# Finding the share of In replaced by Ga that gives InAs (zinc blende) a chosen transverse speed of sound

At what share of In replaced by Ga does the transverse speed of sound of InAs (zinc blende) reach 2.25 km/s, to within 0.04 km/s? We answer this with calculations using PBEsol in VASP. We can carry out runs at 0, 25, 50, 75 and 100 % and at no other settings.

At 100 %, the starting point, the result is 2.85 km/s. An extreme setting was used first, and it produced a value above what we want. The search can only go one way from there. The next run, with 50 %, gives 2.41 km/s.

By a straight-line estimate from the two latest runs, we need about 32 %. The closest setting is 25 %, which gives 2.27 km/s. This is within the tolerance, and the search ends here after three runs.